Matching a target density of states near the Fermi level within a set of crystals with the rock-salt structure

Suppose we need a crystal with a density of states near the Fermi level of 0.198 states/eV per atom, within 0.040 states/eV per atom, and we have 11 crystals with the rock-salt structure to choose from. The density of states near the Fermi level is calculated with vdW-DF-cx in VASP, one candidate at a time. To guide the search, we use the mean atomic mass, which is already known for every candidate and is listed in the following table.

| candidate | mean atomic mass (u) |
|---|---|
| BeTe | 68.3 |
| NbC | 52.5 |
| InTe | 121.2 |
| ZrN | 52.6 |
| CoO | 37.5 |
| VC | 31.5 |
| InSe | 96.9 |
| SiSn | 73.4 |
| TaC | 96.5 |
| ScBi | 127.0 |
| MoP | 63.5 |

Earlier results for crystals with the rock-salt structure show that those with a higher mean atomic mass mostly have a lower density of states near the Fermi level, and we can use this to guide our choice.

A first calculation for InTe gives 0.470 states/eV per atom. The result is too high. Following our rule, we turn to ScBi, which has a higher mean atomic mass of 127.0 u, and obtain 0.195 states/eV per atom. With this result we have found the crystal we were after, and no further calculations are needed. In total, the search for 0.198 states/eV per atom took two runs.